# Finding the biaxial strain in the (0001) plane that sets the static permittivity of NaNbO3 (R-3)

The question is at which biaxial strain in the (0001) plane the static permittivity of NaNbO3 (R-3) reaches 14.5, within 0.1. Calculations with r2SCAN in the unnamed code answer it. Runs are available only at -2, -1, 0, +1 and +2 %.

The search starts at 0 %. The result is 14.1.
This is below the target. A second run at −2 % is needed to see the trend. It gives 13.6.
A straight line through the last two runs reaches the target at about +1.6 %. The nearest available setting is +2 %. It gives 15.1.
The target lies between the results at 0 % and +2 %. The next run is at +1 %, between them. It gives 14.5.
This value lies close enough to the target of 14.5. The search is complete.

The table below lists all runs described above, in the order in which they were made.

```
strain (%)  static relative permittivity
0                                   14.1
−2                                  13.6
2                                   15.1
1                                   14.5
```